Which share of Si replaced by Ge gives SiC (zinc blende) a volume per atom of 11.1 Å³, within 0.1 Å³? Calculations with PET-OMAD-S, carried out in UPET, settle this. No settings other than 0, 25, 50, 75 and 100 % can be run.

At 100 %, the first calculation gives 11.9 Å³. The first run used an extreme setting, and its value was too high. Only settings on one side therefore remain. The next run uses 75 %. It gives 11.5 Å³. The last two runs define a straight line that meets the target at roughly 50 %. The setting 50 % lies closest to this. It gives 11.1 Å³. The target of 11.1 Å³ is thus met within the tolerance. The search ends after three runs.